### Screening crystals of three elements by density

Which of 12 crystals of three elements has a density of 8.91 g/cm³, within 0.20 g/cm³? You calculate the density for one candidate at a time with r2SCAN in VASP. The table below lists the mean atomic mass of every candidate, which is already known.

\begin{tabular}{lrr}
\hline
candidate & structure & mean atomic mass (u) \\
\hline
Bi4S3O3 & P2/m & 98.01 \\
InPd6Pb & P4/mmm & 120.07 \\
In3Ni2Ag & Cmmm & 94.95 \\
GaAuTe2 & C2/m & 130.47 \\
In3Te2S & P-3m1 & 105.29 \\
InAg5Sn2 & Pmm2 & 111.45 \\
CaMg3F8 & Pm-3m & 22.08 \\
ScCo3B2 & P6/mmm & 40.56 \\
TiGe2O6 & C222 & 32.12 \\
GeBi2Se4 & I-4m2 & 115.21 \\
TiAl4Co2 & Cm & 39.09 \\
VZnF5 & C2/c & 30.19 \\
\hline
\end{tabular}

Past results for crystals of three elements guide the search. In these crystals a higher mean atomic mass mostly means a higher density.

The search begins with VZnF5. The calculation yields a density of 4.01 g/cm³.

Too low, so you choose In3Te2S, whose mean atomic mass is higher at 105.29 u. The calculation gives 6.33 g/cm³.

The result lies below the target. You move to a higher mean atomic mass and pick GaAuTe2 (130.47 u), which yields 8.90 g/cm³.

The value is close enough to 8.91 g/cm³, so this crystal is the answer.